Finding a crystal with a given linear thermal expansion coefficient at 300 K among crystals that contain ruthenium

The aim was to find, among 13 crystals that contain ruthenium, a crystal with a linear thermal expansion coefficient at 300 K of 11.6 ×10⁻⁶/K within 0.2 ×10⁻⁶/K. Calculations used PET-OMAD-S in UPET 0.3.1, one candidate after another. Earlier calculations provide the shear modulus for all candidates. The table lists them.

<table>
<tr><th>candidate</th><th>structure</th><th>shear modulus (GPa)</th></tr>
<tr><td>Al4Co3Ru</td><td>Im-3m</td><td>120.9</td></tr>
<tr><td>TaRuN</td><td>P4/nmm</td><td>154.2</td></tr>
<tr><td>HfPdRuSi2</td><td>I-4m2</td><td>92.2</td></tr>
<tr><td>LaRu2As2</td><td>I4/mmm</td><td>59.0</td></tr>
<tr><td>Ti4BeRu3</td><td>Im-3m</td><td>85.3</td></tr>
<tr><td>Sc3TiRu4</td><td>Im-3m</td><td>58.3</td></tr>
<tr><td>Ti4Be3Ru</td><td>Im-3m</td><td>60.7</td></tr>
<tr><td>TaRu3</td><td>Cu3Au type</td><td>124.0</td></tr>
<tr><td>TiRu6W</td><td>P4/mmm</td><td>124.8</td></tr>
<tr><td>GaRu</td><td>CsCl type</td><td>89.6</td></tr>
<tr><td>NiIrRu2</td><td>P-6m2</td><td>146.3</td></tr>
<tr><td>RuWGe2</td><td>Heusler</td><td>57.4</td></tr>
<tr><td>RuOsSi2</td><td>P4/mmm</td><td>122.2</td></tr>
</table>

Earlier results for crystals that contain ruthenium show that those with a higher shear modulus mostly have a smaller linear thermal expansion coefficient at 300 K. We used this to guide the choice. We began with TaRu3, which gives 7.3 ×10⁻⁶/K. The result falls short of the target. Ti4Be3Ru, with its lower shear modulus of 60.7 GPa, gives 8.7 ×10⁻⁶/K. To raise the result, we chose RuWGe2, whose shear modulus is lower (57.4 GPa). This gives 11.6 ×10⁻⁶/K. The result is within the tolerance, so the search ends with this crystal after three runs.